We seek the strain along [111] under uniaxial stress that brings the birefringence of AlP (zinc blende) to 0.05. The tolerance is 0.01. Calculations use PBEsol in the unnamed code. Calculations are available only at 0, +1.2, +2.4 and +3.6 %.

At 0 %, the result is 0.00. The search began at an end of the available settings. That result falls short of the target. The next candidate is +1.2 %, on the only side left. It yields 0.02.

Still short of the target. A run further on, at +3.6 %, yields 0.05. This is within the tolerance of the target, so the search stops.

All runs described above are listed below in order.

\begin{tabular}{lr}
\hline
strain (\%) & birefringence, extraordinary less ordinary index \\
\hline
0 & 0.00 \\
1.2 & 0.02 \\
3.6 & 0.05 \\
\hline
\end{tabular}